Calculations with PBEsol in Quantum ESPRESSO are used to find the strain along the line at right angles to a shortest lattice vector under uniaxial stress that brings the electron affinity of GeS (single layer) to 3.304 eV, within 0.007 eV. Calculations are available only at the following settings: -1.2, 0, +1.2 and +2.4 %.

The run at 0 % comes first and gives 3.361 eV. The result lies above the target, and one run cannot show which way to move. The run at +1.2 % gives 3.405 eV. A straight line through the two latest runs gives about -1.6 %. Rounded to the nearest setting, -1.2 %, the run yields 3.308 eV. This meets the target of 3.304 eV: -1.2 % gives 3.308 eV, after three runs.